Screening crystals of space group P-43m by density

Which of 12 crystals of space group P-43m has a density of 9.9 g/cm³, within 0.2 g/cm³? The density is calculated with HSE06 in the unnamed code, one candidate at a time. Already known for all candidates is the mean atomic mass, listed below.

| candidate | mean atomic mass (u) |
|---|---|
| Mg3ZnTe4 | 81.1 |
| HgPb3S4 | 118.8 |
| In7CuAu4 | 137.9 |
| ZnGa3N4 | 41.3 |
| Sc3InN4 | 38.2 |
| MgCd3Se4 | 84.7 |
| Si3Ge4Sn | 61.7 |
| Mg3CdSe4 | 62.7 |
| BeCu3Te4 | 88.8 |
| In7Au4Sn | 142.5 |
| MgZn7Si4 | 49.5 |
| Cu4SeO | 58.2 |

Earlier results for crystals of space group P-43m show that those with a higher mean atomic mass mostly have a higher density, which helps guide the choice.

First up is HgPb3S4, which gives 5.9 g/cm³. Since the value falls short, we turn to In7Au4Sn, with a higher mean atomic mass of 142.5 u. The result is 9.9 g/cm³. This crystal fits the target, and the search ends here.